Here the goal is a lattice thermal conductivity at 300 K of 11.09 W/(m K) for ScAuSn (half-Heusler), to within 0.20 W/(m K), by adjusting the pressure. I did the calculations with PET-OMAD-S in UPET. The only settings I can do runs at are 0, 1.5, 3 and 6 GPa.

I started at 0 GPa and got 9.30 W/(m K).

A run at one limit of the range gave a value that is too low. The search can only move inward from there. Next comes 3 GPa, with a result of 11.17 W/(m K).

That meets the target within the tolerance, after two runs.

For exactly 11.09 W/(m K), interpolation between the runs gives about 2.87 GPa.